Which of 14 crystals with the fluorite structure has a Young's modulus of 140.4 GPa, within 7.0 GPa? To find out, I calculated the Young's modulus of the candidates one at a time with PET-OMat-S in UPET.

As a starting point, here are the mean nearest-neighbour distances of the candidates from earlier calculations.

<table>
<tr><th>candidate</th><th>mean nearest-neighbour distance (Å)</th></tr>
<tr><td>NiCu2</td><td>2.365</td></tr>
<tr><td>PtSn2</td><td>2.835</td></tr>
<tr><td>CeO2</td><td>2.366</td></tr>
<tr><td>ZrO2</td><td>2.216</td></tr>
<tr><td>TiO2</td><td>2.094</td></tr>
<tr><td>CoSi2</td><td>2.320</td></tr>
<tr><td>NiGe2</td><td>2.479</td></tr>
<tr><td>FeSi2</td><td>2.339</td></tr>
<tr><td>CoGe2</td><td>2.448</td></tr>
<tr><td>CrH2</td><td>1.790</td></tr>
<tr><td>CoCu2</td><td>2.380</td></tr>
<tr><td>LuH2</td><td>2.171</td></tr>
<tr><td>NiSi2</td><td>2.351</td></tr>
<tr><td>VH2</td><td>1.824</td></tr>
</table>

In earlier results for crystals with the fluorite structure, the mean nearest-neighbour distances and Young's moduli mostly move in opposite directions, a larger mean nearest-neighbour distance going with a lower Young's modulus. I used this when choosing among the candidates. Starting with PtSn2, I obtained a Young's modulus of 14.1 GPa. As the value was too low, I moved to CoCu2, whose mean nearest-neighbour distance of 2.380 Å is smaller. It gave 32.3 GPa. To bring the value up, the next crystal needed a smaller mean nearest-neighbour distance. I took LuH2, with 2.171 Å, and the result was 143.7 GPa. That result identifies the crystal I was looking for, and no further candidates were examined.